The task is to find a crystal with an electron affinity of 2.86 eV, within 0.09 eV, among 12 films that contain sulfur. The electron affinity of each candidate is computed separately with r2SCAN in GPAW 26.7.0. The table lists the band gap of every candidate, taken from earlier calculations.

| candidate | crystal structure | film | band gap (eV) |
|---|---|---|---|
| CsGaS2(001) | C2/c | 5.5 Å | 3.42 |
| Zn3Se2S(100) | Cmc2_1 | 11.7 Å | 2.65 |
| BaS(11-20) | NiAs type | 4.4 Å | 2.80 |
| Ga2GeS(110) | I-42d | 15.8 Å | 1.23 |
| MgPbS2(010) | Pmmn | 14.2 Å | 1.63 |
| CdPbSeS(11-20) | P3m1 | 6.1 Å | 1.41 |
| Pb2SeS(100) | Pmn2_1 | 6.4 Å | 0.88 |
| CuAgS(010) | Pnma | 4.0 Å | 2.59 |
| Zn3SeS2(11-20) | P3m1 | 3.9 Å | 3.21 |
| Mg2SeS(100) | Pmmn | 7.5 Å | 2.17 |
| La2SO2(11-20) | P-3m1 | 8.0 Å | 2.90 |
| BPS4(100) | I-4 | 7.9 Å | 2.25 |

Among films that contain sulfur, a larger band gap mostly goes with a smaller electron affinity, according to earlier results. The search uses this rule. The first candidate is Pb2SeS(100). Its electron affinity comes out as 3.83 eV. The result exceeds the target. We therefore choose MgPbS2(010), whose band gap is larger (1.63 eV), and obtain 3.10 eV. From the last two results, a linear estimate gives a band gap of roughly 1.88 eV. Among the candidates left, Mg2SeS(100) is nearest with 2.17 eV. The result is 3.24 eV. Contrary to the expected trend, Mg2SeS(100) lies further from the target. The band gap alone does not decide the outcome, and we proceed. Since the value was too high, CuAgS(010) was calculated next, its band gap of 2.59 eV being larger. The result was 2.85 eV. This crystal is the one sought, and the search ends.